The question is at which strain along [0001] under uniaxial stress the uniaxial stress of MgZn2CdO4 (R3m) comes to −3.35 GPa to within 0.30 GPa. It is answered by calculations with PBEsol in Quantum ESPRESSO. Only the settings -2, -1, +1 and +2 % are available for the calculations.

The first run is made at −1 % and gives −1.62 GPa. At this stage the result is too high, and more stretching needs more tensile stress. Setting −2 % is therefore run next. It gives −3.28 GPa. With this result inside the tolerance, the search is concluded.